Calculations with PBEsol in Quantum ESPRESSO are used to find the biaxial strain in the (110) plane that gives Cu3AsSe4 (I-42m) a mean nearest-neighbour distance of 2.379 Å, with a tolerance of 0.001 Å. Runs are available at 0, +0.5, +1 and +1.5 % and at no intermediate or further settings.

The first run, at 0 %, gives 2.372 Å. Because stretching a crystal usually moves its atoms apart, a value that is too low indicates which side to search. The next setting was +0.5 %, and the result was 2.375 Å.

A straight line through the last two runs reaches the target at about +1.17 %. The nearest available setting is +1 %, which gives 2.379 Å. Since this is close enough to 2.379 Å, the search is complete.